Setting the volume per atom of Pt (fcc) by adjusting the pressure

We want the pressure at which Pt (fcc) has a volume per atom of 14.740 Å³, give or take 0.030 Å³, and find it with SCAN in GPAW. Only the settings 0, 3, 6 and 12 GPa are available for runs.

A first calculation at 0 GPa yields 14.915 Å³.

The current value is too high. It is known that pressure lowers the volume per atom, so 3 GPa is the sensible next step. The run at 3 GPa gives 14.759 Å³. That is close enough to the target of 14.740 Å³, and the search stops after two runs.